### Screening crystals of three elements for a given minimum direct gap

Here we search 11 crystals of three elements for a minimum direct gap of 2.92 eV within 0.10 eV. We run LDA calculations in Quantum ESPRESSO, one candidate after the other.

The following table gives the formation energy for each candidate, as obtained in earlier calculations.

| candidate | formation energy (eV/atom) |
|---|---|
| SrAu2O4 (I4_1/a) | -1.41 |
| TiSi4C5 (R3m) | -0.19 |
| TaAlO4 (P-4m2) | -3.12 |
| CuSbBr4 (P2/m) | -0.71 |
| CaSnO3 (cubic perovskite) | -2.43 |
| ScGaN2 (C2/m) | -1.29 |
| ZrGeO3 (Amm2) | -2.64 |
| NaAu3S2 (Fd-3m) | -0.23 |
| Mg4CdO5 (Immm) | -2.65 |
| ScAlN2 (P4/mmm) | -1.79 |
| Ge5SnN8 (R-3m) | -0.24 |

For crystals of three elements, earlier results give a useful rule: the formation energy and the minimum direct gap mostly move in opposite directions, so a higher formation energy points to a smaller minimum direct gap. We let this guide the search.

The first candidate is TiSi4C5, and its minimum direct gap comes out as 1.51 eV. To bring the result up, we pick a crystal with a lower formation energy, namely ScAlN2 at -1.79 eV/atom. The calculation gives 0.52 eV. The result for ScAlN2 moved away from the target, against the rule of thumb. So formation energy is not all that counts, and we carry on with the search. We fell short, so next comes TaAlO4, whose formation energy of -3.12 eV/atom is lower. Its result is 3.06 eV. To bring the result down, we pick a crystal with a higher formation energy, namely Mg4CdO5 at -2.65 eV/atom. The calculation gives 2.99 eV. This crystal is the one we were looking for, since its result lies within the tolerance of the target.